**How I found the strain along [001] under uniaxial stress for a chosen volume per atom in ZrN (rock salt)**

The question is at which strain along [001] under uniaxial stress the volume per atom of ZrN (rock salt) reaches 11.87 Å³, within 0.01 Å³. I answered it with PBEsol calculations in VASP 6.6.1. Keep in mind that I can only compute at 0, +0.75, +1.5 and +2.25 %.

First I tried 0 %. That gives 11.81 Å³.

At this point the value is too low. Since stretching a crystal usually gives it more volume, I moved to +1.5 %, which gave 11.93 Å³.

From a linear estimate on the last two runs, the target should be at about +0.75 %. I went with +0.75 %, the nearest option, and it gives 11.87 Å³.

That falls inside the tolerance, and the search took three runs in total.